For Ga2In2Te3Se (Fmm2), we look for the biaxial strain in the (001) plane that gives a volume per atom of 29.90 Å³ (within 0.08 Å³). Calculations with PBE in CP2K 2026.2 will tell us. The available settings are -1.2, 0, +1.2 and +2.4 %. No values in between can be computed here.

Run one, at 0 %, gives 30.46 Å³. We are too high at the moment. Recall that stretching a crystal usually gives it more volume. This points us to -1.2 %, which gives 29.95 Å³. This is close enough to the target of 29.90 Å³. We stop here.